Setting the volume per atom of GeSnTeSe (P4mm) by variation of strain along [100] under uniaxial stress

For GeSnTeSe (P4mm), the strain along [100] under uniaxial stress is varied until the volume per atom comes to 26.79 Å³ within 0.02 Å³. Method: PBEsol, program: GPAW. The available settings are limited to -1.5, 0, +1.5 and +3 %.

Run 1, at 0 %: 26.95 Å³. Result so far: too high. It is known that stretching a crystal usually gives it more volume. Accordingly, -1.5 % was run next and gave 26.80 Å³. This meets the target of 26.79 Å³ within the tolerance. No further runs were made.